The question was at which biaxial strain in the (100) plane the volume per atom of FeCoB2 (P2_1/m) reaches 7.54 Å³, within 0.01 Å³. I answered it with PBEsol calculations in VASP. Only -3, -2, -1 and 0 % are available as settings for these runs.

I started at 0 %, which gave 7.63 Å³. With the current value too high, and given that stretching a crystal usually gives it more volume, the sensible next step was -1 %. It produced 7.54 Å³. With that, the target of 7.54 Å³ is met within the tolerance, and the search is done.